# Matching a set effective hole mass within a group of crystals that contain phosphorus

We search 11 crystals that contain phosphorus for an effective hole mass of 3.084 mₑ, within 0.090 mₑ. Each candidate needs its own calculation. These use optB88-vdW in SIESTA 5.4.2. These calculations start from structures relaxed with PBE.

Earlier calculations give the band gap of every candidate. These values are listed below.

| candidate | band gap (eV) |
|---|---|
| Sc2AsPO8 (I-4m2) | 3.66 |
| GaInP2 (P3m1) | 0.58 |
| AlGa3In2P6 (Pm) | 1.07 |
| AlGaInP3 (Imm2) | 1.42 |
| AgBiP2Se6 (P2_1) | 1.76 |
| Ca3Zn6BiAs3P2 (P31m) | 0.35 |
| AlGa2In3P6 (Pm) | 1.01 |
| AlIn5P6 (Pm) | 0.83 |
| AlInP2 (P3m1) | 1.19 |
| GaAlP2 (P3m1) | 1.59 |
| AlGaIn4P6 (Pm) | 0.85 |

The choice is guided by earlier results for crystals that contain phosphorus. In those, the band gap and the effective hole mass mostly increase together. A larger band gap therefore points to a larger effective hole mass.

The first calculation is for AlGaInP3. It gives 0.229 mₑ. Too low. We move to a larger band gap and choose Sc2AsPO8 (3.66 eV). The result is 3.073 mₑ. This crystal meets the tolerance. The search ends after two runs.